Goal: a minimum direct gap of 4.56 eV, within 0.10 eV, among 14 crystals that contain tin. The minimum direct gap comes from B3LYP calculations in VASP 6.6.1, one candidate at a time. All structures had first been relaxed using PBE. The following table gives the known mean atomic mass for every candidate.

```
candidate,mean atomic mass (u)
Sr2TiSnO6 (Fm-3m),43.8
Cd2GeSnO6 (R3),51.2
Ba2TiSnO6 (Amm2),53.7
SnC (zinc blende),65.4
HfSn3S8 (R-3m),65.9
SiSn (Pmma),73.4
SiSnC2 (P6_3mc),42.7
BaTi2SnO6 (P4mm),44.8
TiSnPb2O6 (P4mm),67.7
ZrSn3O8 (P2),47.9
SnSe2O6 (Pa-3),41.4
HfSnO4 (P-4m2),60.2
SiSn3O8 (P2/m),42.7
ZrTiSn2O6 (P4mm),47.3
```

The choice is guided by earlier results for crystals that contain tin. In these, crystals with a higher mean atomic mass mostly have a smaller minimum direct gap. The calculation for SiSn, the first candidate, gives 0.40 eV. Too low, so I pick SnSe2O6, whose mean atomic mass is lower at 41.4 u. Its result is 4.62 eV. With this, the crystal that meets the target of 4.56 eV is found, and the search ends.